## Choosing one of the crystals that contain bromine by its density

I tried to identify which of 12 crystals that contain bromine has a density matching 3.41 g/cm³ within 0.20 g/cm³. For this I ran LDA calculations in SIESTA, one candidate at a time. I started from the known mean atomic mass of the candidates, listed below.

\begin{tabular}{lrr}
\hline
candidate & structure & mean atomic mass (u) \\
\hline
NaBrF & I4/mmm & 40.6 \\
Zn2BiBr & R3m & 104.9 \\
Cr2Ag6BrClO8 & P4mm & 55.3 \\
Li3BrCl2 & Immm & 28.6 \\
TiZnBr6 & R-3 & 74.1 \\
HfBrN & R-3m & 90.8 \\
Cs2SnI5Br & I4mm & 122.1 \\
WPBr & P-6m2 & 98.2 \\
KMgHBr2 & Pmmm & 44.8 \\
SbBrO & P4/nmm & 72.6 \\
MgAgHBr2 & Pmmm & 58.6 \\
Li3BrCl2 & I4/mmm & 28.6 \\
\hline
\end{tabular}

My choice was guided by a trend in earlier results for crystals that contain bromine: those with a higher mean atomic mass mostly also have a higher density.

The first candidate I calculated was TiZnBr6, and its density came out as 5.09 g/cm³. To bring the result down, I went to KMgHBr2, which has a lower mean atomic mass (44.8 u). Its result was 3.40 g/cm³. This crystal is the one I was looking for, so the search ended there.